**Finding a crystal with a chosen net spin moment per atom among crystals that contain copper**

The target is a net spin moment per atom of 0.80 μB, within 0.03 μB. The candidates are 13 crystals that contain copper. One candidate at a time is calculated with PBE in Quantum ESPRESSO 7.5. The mean nearest-neighbour distance of every candidate is known from earlier calculations. It is listed below.

| candidate | mean nearest-neighbour distance (Å) |
|---|---|
| Co2Cu2Ag (R3m) | 2.5547 |
| CoCu (C2/m) | 2.4483 |
| In2Cu2O5 (P6_3/mmc) | 2.0308 |
| GaInCo2Cu2 (P-6m2) | 2.4515 |
| BaCu3Ru4O12 (Im-3) | 2.0000 |
| CoCu2 (CdI2 type) | 2.5168 |
| MgCuO2 (Cm) | 1.9742 |
| Co3NiCu2 (C2/m) | 2.4823 |
| Cs2CuF6 (Fm-3m) | 2.1699 |
| FeCu3Sb2 (P4mm) | 2.6159 |
| MnCu (R-3m) | 2.5696 |
| CuRh2 (I4/mcm) | 2.4534 |
| Cu4SeSO10 (Cm) | 1.7123 |

Earlier results for crystals that contain copper show a trend. Those with a larger mean nearest-neighbour distance mostly have a larger net spin moment per atom. This guides the choice of candidate. The first candidate is MgCuO2. Its net spin moment per atom comes out as 0.25 μB. The target is higher. Hence CoCu is tried, whose mean nearest-neighbour distance is larger at 2.4483 Å. Its value is 0.82 μB. With this result the search is complete after two runs. This crystal is the answer.